This example searches 14 crystals that contain potassium for a formation energy of 0.5678 eV/atom, within 0.0800 eV/atom. Using VASP with PBE, we calculate the candidates one by one.

We begin with what is already known. Earlier calculations provide the volume per atom for every candidate, and these values are collected here.

| candidate | structure | volume per atom (Å³) |
|---|---|---|
| K2WCl6 | Fm-3m | 27.69 |
| K2PtBr6 | Fm-3m | 32.82 |
| K2Se3 | Cmc2_1 | 31.99 |
| K2La2Sn3O10 | I4/mmm | 15.13 |
| K2Si2Ge2O7 | P-3m1 | 15.59 |
| K6IBrO2 | P4/mmm | 30.30 |
| KCuO | P4/mmm | 19.83 |
| KLaSn2O6 | Amm2 | 13.88 |
| KSbP2 | Fd-3m | 47.52 |
| K3Nb2SbO9 | P4/mmm | 13.02 |
| K4NiAs2 | Cmcm | 32.80 |
| KLiZrS3 | Cmcm | 22.49 |
| K5NiP2 | P6_3/mmc | 31.78 |
| KPd2As2 | P4/mmm | 21.07 |

For crystals that contain potassium, a larger volume per atom has mostly gone together with a higher formation energy in earlier results. We use this to decide which candidate to try.

Our first choice is K2PtBr6, and its formation energy turns out to be -1.0895 eV/atom.

That is too low, so the next candidate should have a larger volume per atom: KSbP2, at 47.52 Å³. It gives 0.5717 eV/atom.

With this result the search ends: this crystal is the one that was looked for.